The aim is to find, among 15 crystals with the half-Heusler structure, one whose density is 6.65 g/cm³ to within 0.20 g/cm³. Each candidate is calculated in turn with MACE-MPA-0, using MACE 0.3.16. For every candidate, the mean atomic mass is known in advance. Here they are:

```
candidate,mean atomic mass (u)
HfIrAs,149
HfCoSi,89
PdMoSi,77
VFeSb,76
YPtGe,119
HfRuSi,103
MgAuSn,113
NiIrSi,93
AlCoGe,53
ScNiSb,75
ScRhTe,92
ZrPtGe,120
TaPtSi,135
NbRuSb,105
ScRhSe,76
```

Earlier results for crystals with the half-Heusler structure show that those with a higher mean atomic mass mostly have a higher density, which helps choose where to look next.

We start with PdMoSi, which gives a density of 7.77 g/cm³. Being too high, this points towards a lower mean atomic mass. The candidate AlCoGe, with a mean atomic mass of 53 u, gives 5.94 g/cm³. Too low a value calls for a higher mean atomic mass. The candidate ScNiSb, with 75 u, is calculated next and gives 6.57 g/cm³. This crystal meets the requirement, which finishes the search after three runs.